Among 12 crystals of three elements, one with an effective hole mass of 1.13 mₑ, within 0.05 mₑ, was sought. Candidates were calculated one after another with r2SCAN in the unnamed code.

Earlier calculations had already given the band gap for every candidate. These values are shown in the table.

```
candidate  structure  band gap (eV)
Pb6SeS5        P-6m2          1.597
Al3As2P         P3m1          1.741
NaLiS2          P3m1          1.522
In4AsP3         P3m1          0.742
LiBiO2          R-3m          1.522
SrHfO3      P6_3/mmc          4.307
SrCaO2        P4/mmm          3.859
GaCuTe2        I-42d          0.724
Al3SbAs2       I-4m2          1.507
Sc2AlN3         Immm          0.882
Mg5Te4S        I-4m2          2.805
TiSi3C4         P3m1          1.207
```

The search drew on earlier results for crystals of three elements, in which a larger band gap mostly coincided with a larger effective hole mass.

Candidate 1, SrHfO3, gave an effective hole mass of 1.66 mₑ. The result lay above the target. The next candidate, Mg5Te4S, had a smaller band gap (2.805 eV) and gave 0.53 mₑ. The last two results, joined by a straight line, pointed to a band gap of about 3.603 eV. Among the remaining crystals, SrCaO2 was closest at 3.859 eV, giving 0.91 mₑ. The search, aimed at 1.13 mₑ, stopped with no candidate left to try in the indicated range. The data collected and the rule guiding the search put the band gap of the wanted crystal between 3.859 eV and 4.307 eV. The closest value obtained was 0.91 mₑ, for SrCaO2.